Goal: find the share of Ag replaced by Cu that brings the mean nearest-neighbour distance of Ag (hcp) to 2.5609 Å within 0.0080 Å, using optB88-vdW calculations in SIESTA. For this check, calculations are possible at 0, 25, 50, 87.5 and 100 % only, and I cannot add intermediate settings.

A first calculation at 50 % yields 2.6928 Å. The value is above the target. With only one point I cannot tell which way to move, so I ran a second calculation at 100 %, which gives 2.5558 Å. This is close enough to the target of 2.5609 Å, and the search ends after two runs. For exactly 2.5609 Å, interpolation between the runs gives roughly 98.1 %.